This section identifies which of 12 crystals of three elements reaches an electronic permittivity of 2.5 to within 0.1. Each candidate is calculated in turn with LDA in Quantum ESPRESSO. Prior to these calculations, the structures were relaxed with PBEsol.

For each candidate, the band gap from earlier calculations is given below.

| candidate | structure | band gap (eV) |
|---|---|---|
| SrTiO3 | cubic perovskite | 1.82 |
| Li9P2N | R-3m | 0.94 |
| BaZrO3 | cubic perovskite | 3.13 |
| Cs2SiF6 | Fm-3m | 7.02 |
| ScAl5N6 | C2/m | 2.54 |
| Al3InN4 | Pm-3m | 1.74 |
| CaBe2N2 | P-3m1 | 1.83 |
| RbScO2 | R-3m | 3.20 |
| AlAsO4 | I-4 | 4.34 |
| SrHfO3 | R3m | 3.76 |
| GaAlN2 | P3m1 | 2.89 |
| Al2CO | P-6m2 | 1.71 |

Among crystals of three elements, a larger band gap mostly goes with a lower electronic permittivity, according to earlier results. The search uses this trend.

The first candidate is Al2CO, with a calculated electronic permittivity of 5.3. The value is too high. We therefore turn to AlAsO4, whose band gap is larger at 4.34 eV, and obtain 2.5. The search is thus complete after two runs, with this crystal as the result.